Calculations with MGGAC in VASP determine which strain along [001] under uniaxial stress brings the band gap of CdGeP2 (I-42d) to 1.87 eV, within 0.01 eV. The geometries had been relaxed with HSE06 before the present calculations. For this search, runs are limited to -1.5, -1, -0.5 and 0 %.

The first run, at 0 %, gives 1.99 eV.

Because the starting setting lies at the edge of the range and its result is too high, the remaining settings all lie on one side. Of these, -0.5 % is run next and yields 1.95 eV.

The last two runs define a straight line that meets the target at about -1.50 %. At -1.5 %, the nearest setting available, the result is 1.86 eV.

The result matches 1.87 eV within the tolerance. The search ends here.